## Setting the mean nearest-neighbour distance of MgZnO2 (P3m1) by varying the thickness of a film with (11-20) faces

At which thickness of a film with (11-20) faces does the mean nearest-neighbour distance of MgZnO2 (P3m1) reach 1.9389 Å, within 0.0001 Å? Calculations with PW91 in SIESTA answer this. Runs can only be done at 4.9, 6.6, 8.2 and 9.9 Å. Nothing in between is available.

The first run, at 4.9 Å, gives 1.9385 Å. Run 1 was at an end of the available range. The value was too low. The search continues on the one remaining side. Setting 8.2 Å gives 1.9538 Å.

Since the results at 4.9 Å and 8.2 Å bracket the target, we try 6.6 Å, which lies in between, and obtain 1.9388 Å. That is close enough to the target of 1.9389 Å, so the search stops here after three runs.

The table lists all runs described above, in the order in which they were made.

```
thickness (Å)  mean nearest-neighbour distance (Å)
4.9                                         1.9385
8.2                                         1.9538
6.6                                         1.9388
```